## Search for the biaxial strain in the (001) plane at which KTaO3 (cubic perovskite) reaches a target volume per atom

Runs with PBEsol in VASP 6.6.1 determine at which biaxial strain in the (001) plane the volume per atom of KTaO3 (cubic perovskite) comes to 12.35 Å³, within 0.03 Å³. The settings open to calculation are -1.6, -0.8, 0, +0.8 and +1.6 %, and no others.

A first run at 0 % yields 12.71 Å³. The value so far is too high. Since stretching a crystal usually gives it more volume, the next run uses −0.8 %, which gives 12.54 Å³. A straight line through the last two runs reaches the target at about −1.69 %. The nearest available setting, −1.6 %, gives 12.37 Å³. That is close enough to the target, so the search stops here.